One at a time, candidates from 14 crystals of space group C2 that contain phosphorus are calculated with PET-MAD-S 1.6 in UPET 0.3.1, until one shows a Young's modulus of 64.1 GPa within 7.0 GPa. The table below lists the formation energy of every candidate, taken from earlier calculations.

| candidate | formation energy (eV/atom) |
|---|---|
| Cd2Si2Sb3P | −0.042 |
| TaNb3P4 | −1.084 |
| Ta2Nb2P3N | −0.912 |
| Cd2Sn2AsP3 | −0.185 |
| Si3Ge3P8 | 0.112 |
| Al3Ga2InSb4P2 | −0.316 |
| Al6Sb2AsP3 | −0.493 |
| Ta4As3P | −0.718 |
| Cd2Sn2Sb3P | −0.096 |
| Zn2Cu2SiSn3P8 | −0.169 |
| Ta3NbP4 | −1.036 |
| Al5As2P3 | −0.684 |
| Nb4P4Se3S | −0.863 |
| Ga4P3F3 | −1.173 |

The choice is guided by a trend seen in earlier results for crystals of space group C2 that contain phosphorus: those with a higher formation energy mostly show a lower Young's modulus. Starting with Zn2Cu2SiSn3P8, the Young's modulus comes out at 88.0 GPa. The result is above the target. The next candidate, Cd2Si2Sb3P, has a higher formation energy of −0.042 eV/atom and gives 67.8 GPa. This crystal is the one that was looked for, so the search ends after two runs.